**Target work function: a search over films with (010) faces that contain silicon**

Which of 10 films with (010) faces that contain silicon has a work function of 4.52 eV, within 0.05 eV? We compute the work function one candidate at a time with PBE in the unnamed plane-wave code.

Below are the mean nearest-neighbour distances of the candidates, as found in earlier calculations.

```
candidate	crystal structure	film	mean nearest-neighbour distance (Å)
ZrWSi2(010)	Pmc2_1	20.0 Å	2.53
Ba5SrAl4Si4(010)	–	10 Å, Sr at the surface	2.88
Si3Ge4Sn2C(010)	Cm	5.8 Å	2.28
SiGe2Pb(010)	Pmn2_1	8.5 Å	2.48
W2MoSi4Ge2(010)	Imm2	4.9 Å	2.50
TiNi4Si2Ge(010)	–	12 Å, Ti at the surface	2.34
Ti2Pt2Si3Ge(010)	–	9 Å, Ge at the surface	2.44
NiPtSiGe(010)	–	12 Å, Pt at the surface	2.37
W3MoSi8(010)	Cmmm	3.9 Å	2.51
ZrWSi2Ge2(010)	Amm2	7.1 Å	2.61
```

Earlier results show that, for films with (010) faces that contain silicon, the work function is mostly smaller when the mean nearest-neighbour distance is larger. This guides which candidate comes next.

1. For NiPtSiGe(010), the first candidate, the result is 4.69 eV.
2. Since the value is too high, we pick Ti2Pt2Si3Ge(010) with its larger mean nearest-neighbour distance (2.44 Å) and obtain 4.55 eV.

That matches 4.52 eV within tolerance, and this crystal is the one looked for, found after two runs.